**Which of the crystals that contain tellurium has the wanted effective hole mass**

Which of 17 crystals that contain tellurium has an effective hole mass of 1.769 mₑ, within 0.090 mₑ? We calculate the effective hole mass one candidate at a time with PBE in CP2K 2026.2. The structures were relaxed beforehand with PBEsol.

Earlier calculations give the band gap of each candidate. They are listed below.

| candidate | structure | band gap (eV) |
|---|---|---|
| Mn2ZnCdTe4 | Cm | 0.3 |
| KNaTeO3 | P3 | 3.4 |
| K9Te3H2F | P-3m1 | 3.1 |
| Zn8Cd2TeSeS8 | Pm | 0.6 |
| FeTeS | Pmn2_1 | 0.4 |
| K9Te3HF2 | P-3m1 | 2.9 |
| Cd3Te3O10 | P2_1 | 2.2 |
| Cd3Te2Se | Cm | 0.6 |
| ZnCdTeSe | P3m1 | 0.8 |
| GePbTeS | R3m | 0.4 |
| Sr3TeO6 | R-3 | 3.3 |
| Zn2TeS | P-4m2 | 1.0 |
| CdTe | P6_3mc | 0.8 |
| Zn5Te4Se | I-4 | 1.3 |
| MgZnCd2Te4 | I-4 | 1.3 |
| Li4TeO5 | P-1 | 2.7 |
| Cd5Te4S | R3m | 0.3 |

For crystals that contain tellurium, those with a larger band gap mostly have a larger effective hole mass. We use this to choose the next candidate.

The first candidate is K9Te3HF2. Its effective hole mass comes out as 0.802 mₑ. Since the result is too low, the next candidate has a larger band gap: KNaTeO3, at 3.4 eV, giving 1.805 mₑ. That is the crystal we were after. The search ends.